This section seeks the pressure for which Al6C3N2 (R-3m) attains a volume per atom of 11.372 Å³, allowing a deviation of 0.030 Å³. The volume per atom is calculated with MACE-MPA-0 using MACE. Runs were possible at 0, 3, 6 and 12 GPa only, and the discussion below is confined to these settings.

A first run is made at 12 GPa, yielding 10.890 Å³. At 6 GPa, the calculation gives 11.191 Å³. This setting was selected because the preceding value was too low and because pressure lowers the volume per atom. A linear estimate based on the last two runs places the target near 2.4 GPa. The closest setting that can be used is 3 GPa, and there the result is 11.356 Å³. This is sufficiently close to the target value of 11.372 Å³, and the search ends here.